To find the biaxial strain in the (110) plane that brings the band gap of Si5Ge3 (P-43m) to 0.24 eV (tolerance 0.03 eV), we ran a series of PBE calculations in CP2K 2026.2. The crystal structures used here had previously been relaxed with PBEsol. Only the settings -3, -2, -1 and 0 % are accessible in the present set of runs.

A first calculation at 0 % results in 0.62 eV. -2 % was tried next, because the first run, made at the end of the range of settings, gave a value that was too high and left candidates on one side only. It gave 0.26 eV. No further settings were tried, as this value falls within the tolerance. The search thus required two runs.